## The density of NaMgP (P6_3mc) as a function of share of P replaced by Sb

This section determines the share of P replaced by Sb at which NaMgP (P6_3mc) attains a density of 3.0 g/cm³, within 0.1 g/cm³, using PBEsol calculations carried out in the unnamed code. Calculations are available at 0, 25, 50, 75 and 100 % and at no other settings.

We begin at 75 %, where the calculation yields 2.7 g/cm³.

The value falls short of the target, but one run alone does not reveal which way the setting should change. A second run at 50 % gives 2.5 g/cm³.

Because that step led away from the target, the next run goes to the other side, at 100 %. It gives 3.0 g/cm³.

This lies within the tolerance of the target, and the search ends after three runs.